For SrTiO3 (P4mm), the biaxial strain in the (001) plane is varied until the maximum zone-centre phonon frequency without LO shift comes to 536.8 cm⁻¹, within 1.0 cm⁻¹. The calculations use r2SCAN in the unnamed plane-wave code. No settings other than -0.8, 0, +0.8 and +1.6 % can be run.

The first run, at -0.8 %, gives 560.1 cm⁻¹. Because the first run sat at the edge of the range and its value was too high, the search can only move in one direction. 0 % is next and yields 551.0 cm⁻¹. A linear estimate from the last two runs puts the target near +1.25 %. The next run is at +1.6 %, the closest setting available, and gives 536.2 cm⁻¹. This matches the target within tolerance. Three runs in total.

All runs from the text above, in order of execution, are collected in the table below.

| strain (%) | max. phonon at Γ, no LO shift (cm⁻¹) |
|---|---|
| -0.8 | 560.1 |
| 0 | 551.0 |
| 1.6 | 536.2 |